Which biaxial strain in the (010) plane puts the density of ZrHfO4 (P2_1/m) at 7.875 g/cm³, allowing 0.020 g/cm³ either way? Runs with PBE in GPAW provide the answer. Runs were possible at a fixed set of values, namely -1.2, 0, +1.2 and +2.4 %.

We start at +1.2 %. The result is 7.995 g/cm³.

So far the value is too high. Physics tells us that stretching a crystal usually lowers its density. That points the search toward +2.4 %. The run there gives 7.881 g/cm³.

This result is close enough to the target of 7.875 g/cm³. The search is over after two runs.